Suppose we need a density of 9.397 g/cm³, within 0.100 g/cm³, and have 11 crystals that contain osmium to choose from. Using PBEsol in VASP 6.6.1, we calculate the density of one candidate after another. Each candidate's mean atomic mass is already available:

```
candidate,structure,mean atomic mass (u)
PrOs4P12,Im-3,74.9
Os2Si3,Pbcn,92.9
Os2Si3,P-4c2,92.9
TiOsTe,half-Heusler,121.9
CaOs4Sb12,Im-3,133.1
LiAgOs2O6,R32,59.1
OsTe2,Pa-3,148.5
TiOsSb,P31m,120.0
Li3PdOs3O8,R-3m,55.1
Al4Ru3Os,Im-3m,75.2
LuOs2Si2,I4/mmm,122.3
```

We can use a trend from earlier results: in crystals that contain osmium, a higher mean atomic mass usually comes with a higher density. Starting with Os2Si3 (P-4c2), we get a density of 11.042 g/cm³. That is too high, so the next crystal should have a lower mean atomic mass: Li3PdOs3O8, with 55.1 u. It gives 8.932 g/cm³. The last two results give a linear estimate of about 63.4 u for the mean atomic mass. Of the remaining crystals, LiAgOs2O6, at 59.1 u, is nearest, and it gives 9.304 g/cm³. This crystal meets the target within the tolerance, and the search ends after three runs.